Searching crystals that contain lithium for a target band gap

The search covers 10 crystals that contain lithium. The goal is a band gap of 4.802 eV, within 0.200 eV. Each candidate is calculated in turn with mBJ in VASP 6.6.1. The structures were relaxed with PBEsol before these calculations. The mean atomic mass of each candidate is listed below. These values are already known.

```
candidate,mean atomic mass (u)
LiLu2AgS4 (Pm),74.1
LiLaW2O8 (I-4),53.5
Li4SiGeO6 (Cm),18.7
Li2LaBiS4 (C2/m),61.3
NaLiTa2O6 (R3),48.8
KLiSe2 (P6_3/mmc),51.0
Li6AsPO8 (P23),17.2
K3LiGe4 (Pnma),51.8
NaLi3O2 (Pn-3m),12.6
Li2TiO3 (C2/c),18.3
```

The candidates are crystals that contain lithium. In earlier results for such crystals, a higher mean atomic mass mostly went with a smaller band gap. This rule guides the search.

First comes Li4SiGeO6, with a band gap of 6.479 eV. The value is too high. So the next pick is NaLiTa2O6, whose mean atomic mass is higher, at 48.8 u. It gives 4.751 eV. This is the crystal that was sought. The search ends.